A search of crystals that contain fluorine for a specified volume per atom

Which of 14 crystals that contain fluorine has a volume per atom of 15.5 Å³, within 0.6 Å³? We calculated the volume per atom with PBE in VASP, one candidate at a time. Below, each candidate is listed together with its known mean atomic mass.

| candidate | mean atomic mass (u) |
|---|---|
| ZrTl2F (I4/mmm) | 130 |
| LiF (Pc) | 13 |
| IrF2 (fluorite) | 77 |
| In3F (R-3c) | 91 |
| Be2PtF (R-3m) | 58 |
| Si3F (P6_3/m) | 26 |
| Ca2F3 (R-3m) | 27 |
| Ta2SiOF2 (Cmmm) | 74 |
| BaMgPF (P4/nmm) | 53 |
| Lu3F2 (P6/mmm) | 113 |
| Y2HfF (P4/nmm) | 94 |
| BeAg2F4 (I4/mmm) | 43 |
| SiF (CsCl type) | 24 |
| VAl3F (Immm) | 30 |

For crystals that contain fluorine, earlier results indicate that the volume per atom is mostly larger where the mean atomic mass is higher. The search made use of this relation.

1. The calculation for Be2PtF, taken first, gives 10.6 Å³.
2. As the result falls short of the target, we turned to a crystal with a higher mean atomic mass, namely In3F (91 u), which yields 23.9 Å³.
3. Linear estimation from the two most recent results points to a mean atomic mass of about 70 u. Among the remaining crystals, Ta2SiOF2, with 74 u, is closest and gave 15.0 Å³.

As this value matches the target within the tolerance, the search ends with this crystal, after three runs in total.